Using LDA in PySCF 2.15.1, we calculate the band gap of 12 crystals that contain oxygen one after the other until one of them comes within 0.100 eV of 0.876 eV. The crystal structures had been relaxed with PBE+D3(BJ) before these calculations.

We start from the known mean atomic mass of each candidate, listed here.

<table>
<tr><th>candidate</th><th>structure</th><th>mean atomic mass (u)</th></tr>
<tr><td>Bi2SBr2O</td><td>P-4m2</td><td>104.30</td></tr>
<tr><td>Bi2SCl2O</td><td>P-4m2</td><td>89.49</td></tr>
<tr><td>HfTiO4</td><td>P-3m1</td><td>48.39</td></tr>
<tr><td>ScAlO3</td><td>P3m1</td><td>23.99</td></tr>
<tr><td>Bi2SI2O</td><td>P-4m2</td><td>119.97</td></tr>
<tr><td>ZrMoTeO8</td><td>P3m1</td><td>40.25</td></tr>
<tr><td>ZrMo2O8</td><td>P-3m1</td><td>37.37</td></tr>
<tr><td>ScGaO3</td><td>P3m1</td><td>32.54</td></tr>
<tr><td>MgSnO2</td><td>P4mm</td><td>43.75</td></tr>
<tr><td>NbO2</td><td>P6_3/mmc</td><td>41.63</td></tr>
<tr><td>ScInO3</td><td>P3m1</td><td>41.55</td></tr>
<tr><td>SnO</td><td>P4/nmm</td><td>67.35</td></tr>
</table>

In crystals that contain oxygen, as earlier results show, the band gap mostly decreases as the mean atomic mass becomes higher. This served as our guide in the search. For ZrMo2O8, the first candidate, the calculated band gap is 2.968 eV. To bring the value down, we take Bi2SBr2O, which has a higher mean atomic mass (104.30 u). This gives 0.904 eV. Since this crystal meets the target, we stop here.